At which biaxial strain in the (0001) plane does the mean nearest-neighbour distance of InS (P-6m2) reach 2.5424 Å, within 0.0020 Å? Calculations with PBE+D3(BJ) in GPAW 26.7.0 answer this. The available runs use -1.5, 0, +1.5 and +3 %, and nothing lies in between.

At 0 %, the first calculation yields 2.5285 Å.
The current result is too low. Since stretching a crystal usually moves its atoms apart, the next run moves to +3 %, which gives 2.5562 Å.
A straight line through the last two runs reaches the target at about +1.5 %. The nearest available setting is +1.5 %, and it gives 2.5421 Å.
With this value inside the tolerance, no further run is needed.